We vary the biaxial strain in the (001) plane for TeO2 (P4_12_12). The goal is a median optical transition energy of 5.72 eV, within 0.01 eV. The calculations use HSE06+BSE in VASP. The structures used here come from an earlier relaxation with HSE06. Only a fixed set of settings is available. These are 0, +1, +2 and +3 %.

We begin with +3 %. This gives 5.59 eV. The first run used the setting at one end of the range, and its result was too low. Only settings on one side of it are left. The next run uses +2 %. It gives 5.68 eV. The result moved toward the target and stopped short. The next setting is +1 %, further on. It yields 5.72 eV. The value lies within the tolerance. We stop after three runs.